We search 9 crystals of space group R-3m for one with an elastic constant C44 of 14.4 GPa, within 3.0 GPa. One candidate at a time is calculated with MACE-MPA-0 in MACE. Earlier calculations give the mean nearest-neighbour distance of each candidate, as listed below.

```
candidate	mean nearest-neighbour distance (Å)
Sc2AlGa2N5	2.144
Sb	2.933
Al2NiAg	2.564
La2GaAgAu4	2.942
AlInCu2O4	1.918
Y3In2N5	2.408
NaSbS2	2.830
InCo4Ni2Sb	2.514
Hf3Si3N8	1.899
```

Earlier results for crystals of space group R-3m show that those with a larger mean nearest-neighbour distance mostly have a lower elastic constant C44. This rule guides the choice of the next candidate. The first calculation is for NaSbS2 and gives 25.3 GPa. The result is above the target. The next choice is a crystal with a larger mean nearest-neighbour distance: Sb, at 2.933 Å. It gives 15.1 GPa. This result is within the tolerance, so this is the crystal being sought.